Which strain along [100] under uniaxial stress brings the volume per atom of TaNb2N3 (Amm2) to 10.73 Å³, within 0.01 Å³, can be answered with PBE calculations in VASP, and that is what was done here. The choice is restricted to -2, -1, 0, +1 and +2 %, since those are the only settings at which runs can be made.

The first run, at −2 %, gives 10.61 Å³. At this point the result is too low. We know that stretching a crystal usually gives it more volume, so the search moves to 0 %, and that run gives 10.73 Å³. That is within the tolerance of the target, so the search stops here.